This section searches 11 crystals that contain indium for one whose minimum direct gap is 2.22 eV, within 0.08 eV. Each candidate is calculated in turn with PBE+D3 in VASP. All structures used here had first been relaxed with PBEsol.

The candidates are listed below together with their known mean atomic masses.

```
candidate,structure,mean atomic mass (u)
AlIn4As3P2,I-4m2,77
AlGaIn2O6,R3,42
AlInS3,R3c,48
Ga3InAs4,P-43m,78
Al2GaInSe6,Cm,71
AlIn2Sb3,Imm2,104
ZnIn4CdO8,F-43m,55
Al3InO6,R32,29
AlInP2,P3m1,51
In2CdSe4,I-42m,94
InAlSb2,P3m1,96
```

Since earlier results for crystals that contain indium show that those with a higher mean atomic mass mostly have a smaller minimum direct gap, the mean atomic mass of each candidate offered a guide to where its minimum direct gap would lie. The search starts with InAlSb2, which gives a minimum direct gap of 0.47 eV. This is below the target, and ZnIn4CdO8 is chosen next for its lower mean atomic mass of 55 u. It yields 1.25 eV. With the value too low, a candidate with a lower mean atomic mass follows. Al3InO6, whose mean atomic mass is 29 u, gives 3.82 eV. This is above the target, and AlInS3 is chosen next for its higher mean atomic mass of 48 u. It yields 1.80 eV. According to a straight line through the last two results, a mean atomic mass of about 44 u should meet the target. The closest of the remaining crystals is AlGaIn2O6, with 42 u, which gives 2.25 eV. This matches the target of 2.22 eV, so the search stops with this crystal.